### Finding the strain along [100] under uniaxial stress that gives Si5Sn3 (Cmm2) a target mean nearest-neighbour distance

Goal of this workflow: a mean nearest-neighbour distance of 2.4664 Å (within 0.0008 Å) for Si5Sn3 (Cmm2), reached by adjusting the strain along [100] under uniaxial stress. Each run is a PBEsol calculation in VASP. The settings available for a run are -2, -1, 0, +1 and +2 %, and nothing in between.

The first run, at +1 %, gives 2.4739 Å. Running 0 % next gives 2.4707 Å. This setting was chosen because the value was too high and stretching a crystal usually moves its atoms apart. A straight line through the last two runs reaches the target at about -1.3 %. The nearest available setting is -1 %, which gives 2.4668 Å. Since the value is within the tolerance, the workflow stops at this point.